# Finding the biaxial strain in its plane that gives ZrHf3Se8 (single layer) a chosen mean nearest-neighbour distance

The question now is at which biaxial strain in its plane the mean nearest-neighbour distance of ZrHf3Se8 (single layer) reaches 2.683 Å, to within 0.001 Å. I answer it with r2SCAN calculations in GPAW 26.7.0. Keep in mind that the only settings I am able to compute are 0, +0.75, +1.5 and +2.25 %.

To start, I take 0 % and get 2.677 Å.

The current result is too low. I use the fact that stretching a crystal usually moves its atoms apart, so +1.5 % is the natural next step. It gives 2.689 Å.

A linear estimate based on the last two runs points to about +0.75 %. At +0.75 %, the nearest available setting, the result is 2.683 Å.

This is close enough to the target of 2.683 Å, and the search ends after three runs.